The aim was to find the biaxial strain in the (0001) plane at which the minimum direct gap of Al2GaInO6 (P-3m1) came to 4.104 eV, within 0.020 eV. The runs used HSE06@PBE in GPAW 26.7.0. The structures used here had first been relaxed with PBE. Only a fixed set of settings was available for the simulations: -0.8, 0, +0.8 and +1.6 %.

At 0 %, the starting point, the result was 4.214 eV. The value was above the target, but one run gave no direction, so the next was made at +1.6 %, giving 4.001 eV. According to a linear estimate from the last two points, the target lay at about +0.83 %. The run at +0.8 %, the nearest setting, gave 4.106 eV. That settled it. The result lay within the tolerance, and three runs had been enough.